At which strain along [0001] under uniaxial stress does the volume per atom of ScAl3O6 (R3) equal 9.273 Å³, within 0.009 Å³? Rigid-ion Morse calculations in LAMMPS 22 Jul 2025 are used to answer this. Runs are available at 0, +1.2, +2.4 and +3.6 % and at no intermediate or further settings.

The first run, at +3.6 %, gives 9.402 Å³. So far the result is too high. From physics, stretching a crystal usually gives it more volume. Accordingly, +1.2 % was run next, and it gave 9.277 Å³. This is within the tolerance, so the search ends after two runs.